Which of 10 crystals of space group I4/mmm that contain nickel has a maximum zone-centre phonon frequency without LO shift of 457 cm⁻¹, within 10 cm⁻¹? We answer this by calculating the maximum zone-centre phonon frequency without LO shift of one candidate after another with r2SCAN in VASP. Values of mean nearest-neighbour distance for all candidates, known from earlier calculations, are collected in the table below.

| candidate | mean nearest-neighbour distance (Å) |
|---|---|
| NiAuSn | 2.68 |
| SrNi2As2 | 2.53 |
| K2NiO2 | 2.10 |
| ScNi2Ge2 | 2.45 |
| Al2Ni | 2.54 |
| ScNi2Si2 | 2.39 |
| TaNi2 | 2.58 |
| ThNi2Ge2 | 2.53 |
| InNiSn | 2.70 |
| LuNi2Si2 | 2.42 |

The choice of candidates follows a trend from earlier results for crystals of space group I4/mmm that contain nickel: a larger mean nearest-neighbour distance mostly comes with a lower maximum zone-centre phonon frequency without LO shift.

The first candidate is InNiSn, with a calculated maximum zone-centre phonon frequency without LO shift of 188 cm⁻¹.

Being below the target, the result calls for a smaller mean nearest-neighbour distance. The next candidate, ScNi2Ge2 at 2.45 Å, gives 277 cm⁻¹.

This is below the target, so a crystal with a smaller mean nearest-neighbour distance is next: LuNi2Si2, with 2.42 Å. It gives 425 cm⁻¹.

Since the result falls short of the target, the next candidate has a smaller mean nearest-neighbour distance. This is ScNi2Si2 (2.39 Å), which gives 463 cm⁻¹.

With a result matching 457 cm⁻¹, this crystal is the one sought, identified after four runs.